# Matching a desired effective hole mass within a set of crystals that contain gallium

The task is to pick, from 11 crystals that contain gallium, a crystal with an effective hole mass of 1.27 mₑ within 0.04 mₑ. We calculate the effective hole mass with r2SCAN in the unnamed code, one candidate at a time. Earlier calculations give the band gap for every candidate, as listed in the following table.

\begin{tabular}{lrr}
\hline
candidate & structure & band gap (eV) \\
\hline
Al5GaIn2Sb4As4 & P1 & 0.4 \\
Al2Ga4As3P3 & P3m1 & 1.4 \\
GaAuSnS4 & I-4 & 1.3 \\
MgGaInS4 & R3m & 1.2 \\
LuGaO3 & C2/m & 3.5 \\
AlGa4As5 & R3m & 1.1 \\
ScAl2GaO6 & P2\_1/c & 3.5 \\
GaCu2BS4 & I-42m & 1.0 \\
Al2GaCd3Sb3Te3 & Cm & 1.0 \\
MgGa2Te2Se2 & C2 & 2.0 \\
AlGaInAsP2 & Cm & 1.4 \\
\hline
\end{tabular}

The choice is guided by a trend seen in earlier results for crystals that contain gallium: a larger band gap mostly comes with a larger effective hole mass.

The search opens with GaCu2BS4, whose effective hole mass is 0.46 mₑ. This is too low, so we turn to a crystal with a larger band gap: MgGa2Te2Se2, with 2.0 eV. It gives 0.36 mₑ. Against expectation, MgGa2Te2Se2 moved away from the target, a reminder that the band gap is only a rough guide. Since the result is too low, we move to LuGaO3, whose band gap of 3.5 eV is larger. Its result is 1.27 mₑ. It matches the target of 1.27 mₑ, and the search stops with this crystal.